Here the pressure is varied until the mean nearest-neighbour distance of SiO2 (P6_222) comes to 1.609 Å, allowing 0.001 Å either way. Each run is a PET-MAD-S 1.6 calculation in UPET. Of all the settings one might want, only 0, 2.5, 5 and 10 GPa can actually be computed.

A first run at 2.5 GPa comes out at 1.602 Å.

The value so far is too low. Since pressure usually brings the atoms closer together, the next setting to try is 0 GPa, which gives 1.609 Å.

That falls within the tolerance around the target, which ends the search.